### Locating the strain along [0001] under uniaxial stress at which BaTiO3 (R3m) attains a given minimum direct gap

At which strain along [0001] under uniaxial stress does the minimum direct gap of BaTiO3 (R3m) come to 2.961 eV, within 0.007 eV? This was determined from PBE calculations performed in the unnamed plane-wave code. Runs are available at -1.5, -1, -0.5 and 0 % and at no other settings.

The first run was performed at 0 % and gave 3.058 eV. An extreme setting was used for the first run, and its value exceeded the target. The remaining candidates therefore all lay to one side of it. Moving to -0.5 % gave 3.009 eV.

A straight line through the last two points reaches the target at about -0.99 %. The nearest available setting is -1 %, which gave 2.962 eV. The result is within the tolerance, and no further runs were needed. In total the search took three runs.